We want the strain along [11-20] under uniaxial stress that brings the mean nearest-neighbour distance of Hf3Cu4Ge2 (P-62m) to 2.545 Å. A deviation of up to 0.001 Å is accepted. The runs use PET-OMat-S, in UPET. Runs are only possible at 0, +1.2, +2.4 and +3.6 %.

The first run is at 0 %. It gives 2.538 Å.
So far the value is too low. Since stretching a crystal usually moves its atoms apart, the search moves to +1.2 %. The result is 2.541 Å.
From the last two runs, a linear estimate gives roughly +2.8 %. The closest setting we can use is +2.4 %. There the value is 2.544 Å.
Done. At +2.4 % we get 2.544 Å, which meets the target of 2.545 Å.